Using VASP with PBE, we search for the pressure giving Sc2AlIn3N6 (P1) a mean nearest-neighbour distance of 2.0371 Å, within 0.0020 Å. Runs can only be done at 0, 2.5, 5 and 7.5 GPa.

First, at 7.5 GPa: 2.0052 Å.

So far the result is too low. Given that pressure usually brings the atoms closer together, 5 GPa is the natural next step, and it gives 2.0149 Å.

Next, a linear estimate: about -0.7 GPa. The nearest available setting is 0 GPa, and it gives 2.0366 Å.

That is close enough to the target of 2.0371 Å, and the search stops here.